Among 14 crystals of four elements, is there one whose transverse speed of sound comes to 2.219 km/s, within 0.100 km/s? The transverse speed of sound of each candidate is worked out in turn, using PET-OMat-S in UPET. The table that follows sets out the volume per atom for each candidate, taken from earlier calculations.

\begin{tabular}{lr}
\hline
candidate & volume per atom (Å³) \\
\hline
TiSnP2N6 (Imm2) & 13.58 \\
TlAgTeS (P1) & 31.06 \\
LaTi2SbO6 (R3) & 12.88 \\
Li2FeP2Te6 (P312) & 26.69 \\
Co2Ni2SiGe (Pm) & 11.25 \\
Mn3Pd3AsP2 (P-6) & 14.71 \\
Mg2GaAgSe4 (I-42m) & 26.33 \\
Nb3WMo2C3 (P3m1) & 13.41 \\
Zr6HfRuN8 (P2/m) & 11.78 \\
Si4GePb2C5 (Cm) & 14.39 \\
ZrNbCN (P3m1) & 11.81 \\
Cd4SnSe3S2 (R-3m) & 23.35 \\
HfPdRuSi2 (I-4m2) & 15.57 \\
Al4CdAs4S (R3m) & 23.96 \\
\hline
\end{tabular}

For crystals of four elements, past results indicate that the volume per atom and the transverse speed of sound tend to move in opposite directions. A larger volume per atom therefore points to a lower transverse speed of sound, which informs the next choice.

For Nb3WMo2C3, the first crystal calculated, the transverse speed of sound is 3.487 km/s. Too high, so we turn to a larger volume per atom, choosing Al4CdAs4S (23.96 Å³), which gives 3.008 km/s. That is too high, so the next candidate should have a larger volume per atom: Li2FeP2Te6, with 26.69 Å³. It gives 1.566 km/s. A straight line through the last two results puts the target at a volume per atom of about 25.45 Å³. The nearest of the remaining candidates is Mg2GaAgSe4, at 26.33 Å³, and it gives 1.907 km/s. Here the search runs out of candidates. The guiding rule and the figures gathered over four runs suggest that the crystal in question ought to have a volume per atom between 23.96 Å³ and 26.33 Å³. None of the untried crystals falls within those bounds, however. The best result remains that of Mg2GaAgSe4, at 1.907 km/s.